Finding the strain along [0001] under uniaxial stress at which CdPbSeS (R3m) reaches a target uniaxial stress

The uniaxial stress of CdPbSeS (R3m) is to be brought to 0.843 GPa, within 0.100 GPa, by choosing the strain along [0001] under uniaxial stress. The calculations use GPAW 26.7.0 with PBE. Calculations can be done at -2, -1, +1 and +2 % and at no other setting.

Starting at +2 %, the result is 1.089 GPa.

It is known that more stretching needs more tensile stress. With the current value too high, the search continues at +1 %, which yields 0.546 GPa. Since +1 % and +2 % are neighbours and their results bracket 0.843 GPa without either falling within the tolerance, the search stops here. Of the two, +2 % is closer, at 1.089 GPa, and a straight line between them meets the target at about +1.5 %.